Selecting from crystals that contain zinc a crystal with a required maximum zone-centre phonon frequency without LO shift

The question in this section is which of 9 crystals that contain zinc has a maximum zone-centre phonon frequency without LO shift of 158.47 cm⁻¹, to within 4.00 cm⁻¹. The maximum zone-centre phonon frequency without LO shift was calculated one candidate at a time with PBEsol in Quantum ESPRESSO 7.5.

The following table lists the known mean atomic mass of each candidate.

| candidate | structure | mean atomic mass (u) |
|---|---|---|
| ZnCd2S3 | I-4m2 | 64.4 |
| Zn2AgAu | Heusler | 108.9 |
| VZn3 | Cu3Au type | 61.8 |
| ScZn2 | I4/mmm | 58.6 |
| ZnAlAu | half-Heusler | 96.4 |
| ZnGeP2 | I-42d | 50.0 |
| Mg2ZnCdSe4 | C2/m | 67.8 |
| SrZn5 | P6/mmm | 69.1 |
| MgZn2P2 | P-3m1 | 43.4 |

Earlier results for crystals that contain zinc show that those with a higher mean atomic mass mostly have a lower maximum zone-centre phonon frequency without LO shift, and this was used to guide the choice of candidates. The calculation for ScZn2, the first candidate, gives 210.20 cm⁻¹. As this is too high, a crystal with a higher mean atomic mass was needed, and SrZn5, at 69.1 u, gives 223.28 cm⁻¹. Contrary to the rule of thumb, SrZn5 is further from the target, so other factors besides the mean atomic mass must play a part. The search continues. Since the result is too high, I moved to ZnAlAu, whose mean atomic mass is higher at 96.4 u, and this gives 235.70 cm⁻¹. The result for ZnAlAu moved away from the target, against the rule of thumb, so the mean atomic mass is clearly not all that matters. The search continues below. Since the result is too high, I moved to Zn2AgAu, whose mean atomic mass is higher at 108.9 u, and this gives 158.27 cm⁻¹. The result is within the tolerance of the target, which means this is the crystal being looked for. The search took four runs.